**Which strain along [111] under uniaxial stress gives MnGa4 (Im-3m) the wanted transverse strain**

Target: a transverse strain of -1.068 % for MnGa4 (Im-3m), within 0.100 %. The strain along [111] under uniaxial stress is varied. Runs use SevenNet-0 in SevenNet. Runs are available only at -3, -1.5, +1.5 and +3 %.

At +1.5 %, the first run gives -0.531 %.

So far the value is too high. The search moves to +3 % because a crystal that is stretched in one direction usually shrinks across it. Result: -1.033 %. That is close enough to -1.068 %. Search done after two runs.